Suppose we need the density of Si (C2/m) to be 3.154 g/cm³, within 0.050 g/cm³. Calculations with r2SCAN in VASP tell us which share of Si replaced by C achieves this. Calculations are available only at the following settings: 0, 12.5, 50, 75 and 100 %.

The first run, at 100 %, gives 3.366 g/cm³.

Starting at the limit of the range, the first run gave too high a value. The remaining settings all lie on one side of it. Of these, 75 % comes next. Its run gives 3.148 g/cm³.

The result at 75 %, 3.148 g/cm³, is close enough to 3.154 g/cm³, so we stop here after two runs.